### Choosing from point defects in crystals that contain strontium by substitution energy

The question is which of 13 point defects in crystals that contain strontium has a substitution energy of 5.1 eV, within 0.2 eV. The substitution energy is calculated with PBEsol in the unnamed code, one candidate at a time. Below is the change in volume per atom of each candidate, taken from earlier calculations.

| candidate | crystal structure | defect | change in volume (%) |
|---|---|---|---|
| SrCaTi2O6 | I-42m | Na-doped, cell of 40 atoms | 0.4 |
| BaSrTa2O6 | P4/mmm | F-doped, cell of 40 atoms | 0.6 |
| SrSiO3 | cubic perovskite | Ca-doped, cell of 40 atoms | −0.8 |
| SrSc2O4 | Cmcm | K-doped, cell of 42 atoms | 0.4 |
| SrYCuSe3 | Cmcm | Zn-doped, cell of 36 atoms | 0.6 |
| Sr2TiO4 | I4/mmm | P-doped, cell of 35 atoms | 5.6 |
| Sr3MnN3 | P6_3/m | B-doped, cell of 28 atoms | 2.2 |
| Sr2MgB2S6 | C2/m | N-doped, cell of 33 atoms | −0.9 |
| SrMoO4 | I4_1/a | Ta-doped, cell of 24 atoms | 0.0 |
| Sr2RuO4 | I4/mmm | P-doped, cell of 35 atoms | 3.3 |
| SrBi2O6 | P-31m | S-doped, cell of 27 atoms | 3.1 |
| SrCu2O3 | Cmmm | Ag-doped, cell of 36 atoms | 1.3 |
| SrTiGeO5 | P2_1/c | Ga-doped, cell of 32 atoms | 1.1 |

The choice of candidates rests on earlier results for point defects in crystals that contain strontium: those with a larger change in volume per atom mostly have a higher substitution energy.

The search begins with Zn-doped SrYCuSe3, whose substitution energy is 0.6 eV.

Since the value is too low, the next choice is P-doped Sr2RuO4, whose change in volume per atom is larger at 3.3 %. The result is 5.2 eV.

That meets the target of 5.1 eV, and the search stops after two runs.